Biaxial strain in the (0001) plane and the minimum direct gap of Ga4In4Se7S (P3m1)

The target was a minimum direct gap of 0.403 eV, within 0.020 eV, for Ga4In4Se7S (P3m1), to be reached by choosing the biaxial strain in the (0001) plane. The calculations were done with PBEsol+D3 in GPAW. All crystal structures came from an earlier relaxation with r2SCAN+D3(BJ). The settings open to the runs were limited to -1.5, -0.75, 0, +0.75 and +1.5 %.

The search began at +0.75 %, which gave 0.349 eV. The value was below the target. With only one run the direction was unknown, so a second run followed at +1.5 %, giving 0.234 eV.

The step had been in the wrong direction. A run at −0.75 %, on the opposite side, gave 0.601 eV. With the target between the values at −0.75 % and +0.75 %, the next setting was 0 %, which gave 0.468 eV. No setting met the target. The target of 0.403 eV lay between the results for the neighbouring settings 0 % and +0.75 %, but neither result was within the tolerance. The closest was +0.75 %, with 0.349 eV. A straight line between the two results reaches the target at about +0.41 %.